The minimum direct gap of crystals that contain scandium and the search for a match

Can one of 12 crystals that contain scandium reach a minimum direct gap of 1.1 eV? A match within 0.1 eV counts. We test candidates one after another with rSCAN, run in VASP 6.6.1.

The mean nearest-neighbour distance of every candidate is already known from earlier calculations. Here they are.

```
candidate  structure  mean nearest-neighbour distance (Å)
Ba2ScTaO6     P4/mmm                               2.1696
ScB3N4         P-43m                               1.6919
ScNbPb2O6     P4/mmm                               2.1485
ScAlIn2N4       Cmmm                               2.1848
Sr2ScNbO6       Pmm2                               2.1034
Sc2AlInN4      I-4m2                               2.1325
YSc2N3         P-3m1                               2.3028
ScAlN2        P4/mmm                               2.1523
ScInO3           R3c                               2.0787
ScInCu2O4      P-3m1                               1.9083
ScAl2InN4       P3m1                               1.9438
Mg2ScSe3F      P-6m2                               2.5586
```

Earlier results give a useful hint, at least for crystals that contain scandium. The mean nearest-neighbour distances and minimum direct gaps mostly move in opposite directions. So a candidate with a larger mean nearest-neighbour distance likely has a smaller minimum direct gap.

ScNbPb2O6 comes first. It gives 1.7 eV. The result is above the target. We turn to a crystal with a larger mean nearest-neighbour distance: YSc2N3, at 2.3028 Å. Its result is 1.1 eV. That matches the target of 1.1 eV. The search ends here, after two runs.